# A wanted minimum direct gap among crystals of four elements: search notes

Among 15 crystals of four elements, I want the one whose minimum direct gap comes to 2.25 eV within 0.10 eV. The minimum direct gap is calculated with r2SCAN+D3(BJ) in the unnamed plane-wave code, candidate by candidate.

The mean nearest-neighbour distance of every candidate is known from earlier calculations. I list them here.

| candidate | mean nearest-neighbour distance (Å) |
|---|---|
| BaBiAsO6 (P312) | 1.973 |
| AlGa2In3As6 (C2) | 2.503 |
| Sc4Se2SO3 (C2) | 2.255 |
| La2MgHfO6 (R-3) | 2.126 |
| CuCNO (P6_3mc) | 1.344 |
| MgCu2SiS4 (I-42m) | 2.212 |
| Ca2TaSbO6 (I4/m) | 2.097 |
| Bi3SbTe3Se3 (Cm) | 2.912 |
| ZnAg2SiS4 (Pmn2_1) | 2.243 |
| GaInTeSe (R3m) | 2.632 |
| H13C14S2N2 (P-1) | 1.199 |
| Bi5SbTe7Se2 (P3m1) | 3.043 |
| SrPtTeO6 (P312) | 2.013 |
| BaLuIO2 (Cmcm) | 2.526 |
| Al2Bi2Te3S3 (Pm) | 2.619 |

My choice follows earlier results for crystals of four elements, in which a larger mean nearest-neighbour distance mostly came with a smaller minimum direct gap. For Al2Bi2Te3S3, the first candidate, the minimum direct gap is 0.78 eV. Too low. I switch to a smaller mean nearest-neighbour distance, choosing SrPtTeO6 at 2.013 Å: 2.85 eV. Drawing a straight line through the last two points, I expect the target near a mean nearest-neighbour distance of 2.189 Å. I take MgCu2SiS4 (2.212 Å) and get 2.21 eV. It matches 2.25 eV within the tolerance, so this is the crystal I wanted.